## Determination of the biaxial strain in the (001) plane that gives Cs2Ge2I3Br3 (Cm) a specified density

For Cs2Ge2I3Br3 (Cm), the biaxial strain in the (001) plane is sought at which the density equals 4.850 g/cm³ within a tolerance of 0.010 g/cm³. The density is calculated with PBEsol using GPAW. Calculations are available only at -3.6, -2.4, -1.2 and 0 %.

A first calculation at −2.4 % yields 4.756 g/cm³. The value obtained so far is too low. Since stretching a crystal usually lowers its density, the next setting is −3.6 %, which gives 4.852 g/cm³. The result meets the target of 4.850 g/cm³ within the tolerance, so the search stops after two runs. By interpolation between the runs, the exact target of 4.850 g/cm³ would correspond to about −3.57 %.